**Candidates for a target density among crystals that contain hafnium**

Candidates: 9 crystals that contain hafnium. The density of each is calculated in turn with BLYP in VASP until one reaches 9.50 g/cm³ within 0.20 g/cm³.

The mean atomic mass of each candidate is already known and is listed below.

| candidate | structure | mean atomic mass (u) |
|---|---|---|
| ZrHf3C4 | Cmmm | 84.34 |
| Hf2AlN | R-3m | 99.49 |
| Zr3HfC4 | P4/mmm | 62.53 |
| Hf3TiN4 | Pmmm | 79.92 |
| HfW2N | Cmmm | 140.04 |
| ZrHfCN | P4/mmm | 73.93 |
| Hf3NbN4 | Pmmm | 85.55 |
| ZrHf3N4 | Pmmm | 85.34 |
| HfSi2O6 | C222 | 36.74 |

Within crystals that contain hafnium, earlier results link a higher mean atomic mass to a higher density in most cases. The selection relies on this. The first candidate is Hf3NbN4, with a density of 11.89 g/cm³. Since the value exceeds the target, Zr3HfC4 is chosen next for its lower mean atomic mass of 62.53 u. Result: 7.76 g/cm³. From a straight line through the two latest results, the target corresponds to a mean atomic mass of about 72.23 u. The next candidate is ZrHfCN, at 73.93 u, with a result of 9.61 g/cm³. This is the crystal sought, and the search ends.